**How the strain along [001] under uniaxial stress was adjusted to set the volume per atom of AlW3 (Immm)**

We searched for the strain along [001] under uniaxial stress at which AlW3 (Immm) had a volume per atom of 15.876 Å³, allowing a deviation of 0.010 Å³. All runs used PBE in VASP 6.6.1. We restricted ourselves to 0, +1.2, +2.4 and +3.6 %, because no calculations could be carried out at any other setting.

At 0 %, the first calculation gave 15.807 Å³. At this point the value was too low. We knew that stretching a crystal usually gives it more volume, so we chose +1.2 % as the next setting, on the side that this pointed to. It gave 15.877 Å³. The value lay within the tolerance, and the search was complete after two runs.